At which pressure does the volume per atom of TaS2 (CdI2 type) come to 13.7 Å³, within 0.1 Å³? We answer this with r2SCAN+rVV10 calculations in the unnamed code. Calculations are available only at -1, 0, 4.2, 4.5, 9, 30, 45, 50 and 60 GPa.

The first run, at 4.5 GPa, gives 17.9 Å³. It is known that pressure lowers the volume per atom. As the result was too high, the search moved to 50 GPa and obtained 13.4 Å³. From the last two runs, a linear estimate puts the target at about 46.97 GPa. The closest available setting is 45 GPa, which gives 13.7 Å³. This result lies within the tolerance, which ends the search after three runs.